**Screening formation energies of crystals of space group Cmmm**

This entry looks for a formation energy of -2.169 eV/atom, to within 0.100 eV/atom, among 13 crystals of space group Cmmm, calculating one candidate at a time with LDA in the unnamed code.

Volumes per atom for each candidate, from earlier calculations:

```
candidate  volume per atom (Å³)
WSiGe                     13.88
TiIrO4                    10.26
TiTaO4                    10.79
MgGa2As2                  19.54
ZrGe3O8                   10.00
TaW                       16.14
NbAsO4                    11.57
NbSbSe4                   25.59
TaVO4                     10.56
PdIr3Si8                  15.09
Al3Ni5                    10.95
WMoO4                     10.65
WMoSi4                    13.10
```

Previous data on crystals of space group Cmmm link a larger volume per atom to a higher formation energy in most cases, and that steers which candidate comes next.

The search starts with WMoSi4, whose formation energy comes out at -0.517 eV/atom. Too high. Next is ZrGe3O8, which has a smaller volume per atom (10.00 Å³), giving -2.367 eV/atom. The linear estimate from the last two results is a volume per atom of about 10.33 Å³. Of the crystals left, TiIrO4, at 10.26 Å³, is nearest, and it gives -2.219 eV/atom. Close enough to -2.169 eV/atom. This crystal is the one, found after three runs.